Using Quantum ESPRESSO with PBE, ionisation energy is calculated candidate by candidate to find which of 11 films with (100) faces reaches 3.76 eV within 0.20 eV. Earlier calculations give the mean nearest-neighbour distance of each candidate, as listed below.

```json
[
  {"candidate": "TiSiO4(100)", "crystal structure": "Cmmm", "film": "12.6 Å", "mean nearest-neighbour distance (Å)": 1.7865},
  {"candidate": "SnO2(100)", "crystal structure": "Pbcn", "film": "7.2 Å", "mean nearest-neighbour distance (Å)": 2.0323},
  {"candidate": "ScInO3(100)", "crystal structure": "C2/m", "film": "11.5 Å", "mean nearest-neighbour distance (Å)": 2.0918},
  {"candidate": "BaSn2PbO6(100)", "crystal structure": "I-42m", "film": "11.7 Å", "mean nearest-neighbour distance (Å)": 2.1665},
  {"candidate": "InAlN2(100)", "crystal structure": "Pna2_1", "film": "14.4 Å", "mean nearest-neighbour distance (Å)": 1.9328},
  {"candidate": "LiGeBO4(100)", "crystal structure": "I-4", "film": "9.1 Å", "mean nearest-neighbour distance (Å)": 1.5779},
  {"candidate": "LaCuSeO(100)", "crystal structure": "P4/nmm", "film": "4.1 Å", "mean nearest-neighbour distance (Å)": 2.3544},
  {"candidate": "Na4ZrCO6(100)", "crystal structure": "C2", "film": "9.3 Å", "mean nearest-neighbour distance (Å)": 1.8252},
  {"candidate": "TiGeO4(100)", "crystal structure": "P-42_1m", "film": "6.8 Å", "mean nearest-neighbour distance (Å)": 1.8590},
  {"candidate": "NaBiSeS(100)", "crystal structure": "Pmn2_1", "film": "6.3 Å", "mean nearest-neighbour distance (Å)": 2.7303},
  {"candidate": "BaGaCuP2(100)", "crystal structure": "I-4m2", "film": "7.9 Å", "mean nearest-neighbour distance (Å)": 2.5193}
]
```

Among films with (100) faces, a larger mean nearest-neighbour distance has mostly gone with a lower ionisation energy in earlier results. The choice of candidates follows this trend.

We begin with LiGeBO4(100), obtaining 7.16 eV. A larger mean nearest-neighbour distance is needed, and LaCuSeO(100) (2.3544 Å) is calculated next, returning 3.99 eV. The linear estimate for mean nearest-neighbour distance is about 2.4107 Å. Of the remaining candidates, BaGaCuP2(100) (2.5193 Å) is nearest and returns 3.64 eV. With this, the crystal sought is found after three runs.